The task is to find the share of Te replaced by Se for which the lattice parameter a of CdCu2SiTe4 (Aem2) equals 8.0044 Å, allowing 0.0070 Å. Runs are done with PET-MAD-S 1.6 in UPET 0.3.1. Possible settings for the runs: 0, 12.5, 62.5, 87.5 and 100 % only.

The first calculation, at 0 %, comes out at 8.5683 Å.

An end setting was used first and its value is too high. Only one side is left to search, and 62.5 % comes next, with 8.1471 Å.

The last two runs, joined by a straight line, meet the target at roughly 84 %. Using 87.5 %, the nearest available, gives 8.0170 Å.

Still short of the target after the last step, so further in the same direction, to 100 %. Result: 7.9824 Å.

Neither 87.5 % nor 100 % is within tolerance, though the target (8.0044 Å) lies between their results and the two are neighbouring settings. The closer of the two is 87.5 %, with 8.0170 Å. By straight-line interpolation the target would be reached near 92 %.